The task is to determine the biaxial strain in the (110) plane that brings the volume per atom of SiGe (zinc blende) to 22.56 Å³, allowing a deviation of 0.09 Å³. Each run is a PBE+rVV10L calculation in VASP. Consider only -1.2, 0, +1.2 and +2.4 %, since runs at any other setting are not possible here.

We begin at 0 % and obtain 21.95 Å³. With the value too low, the next setting is chosen on the side indicated by the fact that stretching a crystal usually gives it more volume. This is +2.4 %, and the result is 22.79 Å³. From the last two runs, a linear estimate gives +1.7 %. The run at the nearest setting, +1.2 %, yields 22.36 Å³. Result. Between +1.2 % and +2.4 % there is no further setting, and the target 22.56 Å³ lies between their results. Neither is within the tolerance. The best available choice is +1.2 %, which gives 22.36 Å³. Interpolating linearly, the target corresponds to about +1.8 %.